# Searching crystals of space group P-6m2 that contain silicon for a target maximum zone-centre phonon frequency without LO shift

Among 14 crystals of space group P-6m2 that contain silicon, the aim is to find one with a maximum zone-centre phonon frequency without LO shift of 410 cm⁻¹, within 10 cm⁻¹, by calculating the maximum zone-centre phonon frequency without LO shift with PET-OMAD-S in UPET for one candidate after another.

Earlier calculations provide the bulk modulus for every candidate, as collected in the following table.

| candidate | bulk modulus (GPa) |
|---|---|
| BaAlSi | 47 |
| La2Y2Si3 | 53 |
| Ta6AlSiC4 | 222 |
| SiGe | 75 |
| LaRu3SiSb | 162 |
| SiC | 191 |
| Nb2SiC | 196 |
| TiTaSi2 | 162 |
| TiWSi2 | 175 |
| ZnSiN2 | 211 |
| SiSn | 57 |
| Lu2Sc2Si3 | 67 |
| W2SiC | 281 |
| Ga2CuSiN4 | 208 |

Among crystals of space group P-6m2 that contain silicon, a higher bulk modulus has mostly gone with a higher maximum zone-centre phonon frequency without LO shift in earlier results, and this guides the search. First comes Nb2SiC, with a maximum zone-centre phonon frequency without LO shift of 610 cm⁻¹. That is too high, so a crystal with a lower bulk modulus comes next: SiGe, whose bulk modulus is 75 GPa. It gives 447 cm⁻¹. By a linear estimate from the last two results, the target corresponds to a bulk modulus of about 48 GPa. The closest remaining candidate, BaAlSi at 47 GPa, gives 404 cm⁻¹. Since this is within the tolerance of the target value, this crystal is the one that was looked for, found after three runs.